vdW-DF-cx calculations in SIESTA 5.4.2, one candidate at a time, seek a density of 6.540 g/cm³ (within 0.060 g/cm³) among 11 crystals of space group R3m that contain antimony. The mean atomic mass of each candidate is already known:

| candidate | mean atomic mass (u) |
|---|---|
| GaIn3Sb2As2 | 100.9 |
| GeSb2Te2Se2 | 104.2 |
| In3SbTe6 | 123.2 |
| Al5Sb3As2 | 65.0 |
| AlInSbN | 69.4 |
| In5Sb3As2 | 108.9 |
| SrTiNi2Sb2 | 82.7 |
| GeSb2Te3Se | 111.1 |
| Ga5Sb3As2 | 86.4 |
| ScSbO3 | 42.9 |
| In2SbP | 95.6 |

For crystals of space group R3m that contain antimony, earlier results link a higher mean atomic mass mostly to a higher density. The search uses this to choose candidates.

First candidate: In2SbP, giving 5.187 g/cm³. The result is too low, so In3SbTe6 follows, with a higher mean atomic mass of 123.2 u. It yields 6.495 g/cm³. This crystal meets the target 6.540 g/cm³ within the tolerance and ends the search after two runs.